To find the biaxial strain in the (11-20) plane that brings the in-plane stress of HgSiN2 (P3m1) to 6.1 GPa within 0.6 GPa, a series of PBE calculations was run in the unnamed code. Calculations are, however, available only at -2.4, -1.2, +1.2 and +2.4 %, so the answer must be drawn from these settings alone.

The first run, at -2.4 %, gives -6.4 GPa. -1.2 % is the setting taken next. The reasoning is straightforward: the value is at present too low, and more stretching needs more tensile stress. At -1.2 % the calculation gives -3.3 GPa. A linear estimate from the last two points places the target near +2.4 %, so the next run is at +2.4 %, the closest setting available. It gives 5.8 GPa. The target of 6.1 GPa is thereby met to within the tolerance, and the search stops here.